The task: among 12 crystals of four elements, find one with a Sommerfeld coefficient of 2.742 mJ/(K²·mol of atoms), within 0.080 mJ/(K²·mol of atoms). Each candidate is calculated in turn with PBEsol+DMFT in w2dynamics. All structures come from an earlier relaxation with r2SCAN. The calculations assume a paramagnet at 600 K.

The quasiparticle mass enhancement of every candidate is known from earlier calculations. Here they are.

```
candidate     structure  mass enhancement
TaAlMoC           P-6m2               1.1
ZrTaNbRu3          P4mm               1.1
TiAlWC            P-3m1               1.0
K2HfRuO6          Fm-3m               2.0
Ta2WMoN4           Pmm2               1.1
TiWSiC3            P3m1               1.0
Al2Ni2Cu3Pt3         Pm               1.8
Ni2Pt2SiGe         P4mm               1.1
HfTaNb2C2          P3m1               1.0
TiMoSiC3           P3m1               1.1
Ti2MoSi4Ge2        C222               1.1
SrCaNi8Sn4         I422               1.4
```

For crystals of four elements, earlier results help. When the quasiparticle mass enhancement is larger, the Sommerfeld coefficient is mostly larger as well. The choice follows this trend. For TaAlMoC, the first candidate, the calculation gives 0.964 mJ/(K²·mol of atoms). That is too low. So a crystal with a larger quasiparticle mass enhancement comes next: Al2Ni2Cu3Pt3, whose quasiparticle mass enhancement is 1.8. It gives 2.722 mJ/(K²·mol of atoms). The result matches 2.742 mJ/(K²·mol of atoms) within the tolerance. The search among the crystals stops here.